# Adjusting the biaxial strain in the (0001) plane to set the mean nearest-neighbour distance of VC (WC type)

In this section, the biaxial strain in the (0001) plane was sought at which the mean nearest-neighbour distance of VC (WC type) reached 2.071 Å to within 0.002 Å. The runs were made with LDA in Quantum ESPRESSO. No settings other than -2, -1, 0, +1 and +2 % could be used for the runs.

The value obtained in the first run, at 0 %, was 2.076 Å.

Because stretching a crystal usually moves its atoms apart, and the value up to this point was too high, −1 % was taken as the next setting. It yielded 2.068 Å. The search ended without success. Between the neighbouring settings −1 % and 0 % the result crossed the target of 2.071 Å, but both values lay outside the tolerance. The nearer of the two was −1 %, at 2.068 Å, and a straight line between them gave about −0.6 % for the target.